Which biaxial strain in the (010) plane puts the band gap of Sc3AlN4 (Pm) at 0.939 eV, within 0.020 eV? Calculations with PBE in CP2K 2026.2 settle it. Runs are only available at -3, -2, -1 and 0 %.

The first run, at 0 %, gives 1.063 eV. The value from the first run, at the edge of the available settings, is too high. That leaves one direction only, and −1 % gives 0.985 eV. The last two runs, joined by a straight line, put the target near −1.6 %. The closest available, −2 %, gives 0.905 eV. The target of 0.939 eV lies between the results for −2 % and −1 %, which are adjacent settings, yet neither is within the tolerance. −2 % comes closest at 0.905 eV. Linear interpolation puts the crossing near −1.6 %.